We searched for the share of Zn replaced by Cd that gave MgZn3O4 (Pm) a band gap of 2.883 eV, within 0.080 eV. The calculations used HSE06@PBE in GPAW. The crystal structures had been relaxed with r2SCAN before these calculations. Runs were possible only at 0, 16.7, 50, 83.3 and 100 %.

At 100 %, the first run gave 1.401 eV.

The first run had used the setting at one end of the range. Its result was too low. Only settings on one side were left. The next was 50 %. It gave 2.100 eV.

The last step went the right way but not far enough. The next run was at 0 %. It gave 2.936 eV.

The result was close enough to the target of 2.883 eV. The search ended after three runs.

Interpolating between the runs, exactly 2.883 eV would have been reached at about 3.2 %.

For reference, every run is listed below in the order it was made.

```
share replaced (%)	band gap (eV)
100	1.401
50	2.100
0	2.936
```